The formation energy of crystals that contain indium: a targeted screening

Which of 13 crystals that contain indium has a formation energy of -1.3745 eV/atom, within 0.0300 eV/atom? We calculate the formation energy one candidate at a time with r2SCAN+rVV10 in the unnamed plane-wave code.

The mean atomic mass is already known for every candidate and is listed in the table below.

| candidate | structure | mean atomic mass (u) |
|---|---|---|
| GaIn3Se3S | P3m1 | 85 |
| In4Se3S | R3m | 91 |
| In3AsP2 | Cc | 80 |
| AlIn2Fe3Co6 | Immm | 65 |
| In2S3 | R-3c | 65 |
| In8Ag6BiSb | Cm | 119 |
| AlGa4In3Sb8 | Pm | 102 |
| Sc4InBAs6 | P3m1 | 63 |
| InGeBi3Se7 | P3m1 | 114 |
| In3CoNi2 | Cmmm | 87 |
| In2IN | P-6m2 | 93 |
| TmInAg2 | Heusler | 125 |
| InCuO2 | P6_3/mmc | 53 |

The choice of candidates was guided by earlier results for crystals that contain indium, in which a higher mean atomic mass mostly came with a higher formation energy. The first candidate is InGeBi3Se7, whose formation energy comes out as -0.4355 eV/atom. Since the result lies above the target, we turn to a crystal with a lower mean atomic mass, namely AlIn2Fe3Co6 (65 u), which yields -0.1183 eV/atom. With AlIn2Fe3Co6, the result moves away from the target despite the rule of thumb, so the mean atomic mass is not the only factor. The search goes on. With the result too high, the search moves to InCuO2, whose mean atomic mass of 53 u is lower, and obtains -1.3602 eV/atom. Its value matches the target of -1.3745 eV/atom within the tolerance, so this crystal is the one the search was looking for.